### Search among crystals that contain copper for a target Young's modulus

Which of 12 crystals that contain copper has a Young's modulus of 93 GPa, within 3 GPa? Candidates are calculated one after another with PET-OMAD-S in UPET.

Earlier calculations give the following values of volume per atom for the candidates.

| candidate | structure | volume per atom (Å³) |
|---|---|---|
| La2Al4Cu3Ag3 | Amm2 | 18.0 |
| TiInCu2 | Heusler | 14.6 |
| SrHfCu8Ge2 | Cmmm | 14.5 |
| Sc4CuAg3 | Im-3m | 18.7 |
| Sc3CuAu2Si3 | Amm2 | 16.3 |
| Al3Cu | C2/m | 14.7 |
| AlGaCu10Hg4 | Cmmm | 13.9 |
| Cu2AuSn | Ama2 | 15.7 |
| ScCuTe2 | R-3m | 23.2 |
| ZnCu2PbS4 | I-42m | 20.1 |
| HfZnCu2S4 | I-4 | 19.2 |
| TiCu | Pnma | 13.8 |

Among crystals that contain copper, a larger volume per atom has mostly been found together with a lower Young's modulus in earlier calculations, and the search is guided accordingly.

A Young's modulus of 129 GPa is obtained for SrHfCu8Ge2, the first candidate. The result is too high. La2Al4Cu3Ag3, whose volume per atom is larger at 18.0 Å³, follows and gives 106 GPa. A straight line through the last two results puts the target at a volume per atom of about 20.0 Å³. ZnCu2PbS4 comes nearest among those left (20.1 Å³) and gives 66 GPa. A straight line through the last two points meets the target at a volume per atom of about 18.7 Å³. The nearest remaining crystal is Sc4CuAg3 (18.7 Å³), which gives 90 GPa. The search among the crystals ends here, since this one fulfils the condition.